Calculations with PBEsol in GPAW 26.7.0 are used to find, among 12 crystals that contain silicon, one whose effective electron mass is 0.435 mₑ within 0.020 mₑ. Candidates are taken one at a time.

Values of the band gap for all candidates, obtained in earlier calculations, are collected in the table below.

```
candidate            band gap (eV)
SiGeAs2O (P2_1)               0.62
Si3N4 (Fd-3m)                 3.27
Ba2SiGeO6 (P2_1)              3.98
ZrSiO4 (C2)                   5.00
Si9GePb2C12 (P3m1)            1.76
Si5Ge (Pm)                    0.36
ZnSi2GeO6 (R3)                3.14
ZnCd3Si2Ge2O12 (P1)           1.99
Cu4SiGeS6 (P1)                0.48
Si6GeCO16 (P-4)               5.33
Zr2SiSnO8 (Imm2)              2.48
Zn4SiGe3N8 (P1)               2.27
```

The choice is guided by earlier results for crystals that contain silicon: within that group, those with a larger band gap mostly show a larger effective electron mass.

Beginning with ZnCd3Si2Ge2O12, the result is 0.237 mₑ.

That falls short, so the next candidate is Si3N4, with a larger band gap of 3.27 eV. The calculation gives 0.383 mₑ.

The last two results, taken on a straight line, point to a band gap of about 3.73 eV. Of those still untried, Ba2SiGeO6 (3.98 eV) lies closest, and it gives 0.430 mₑ.

Being within the tolerance, this crystal satisfies the search, and no further candidates are examined.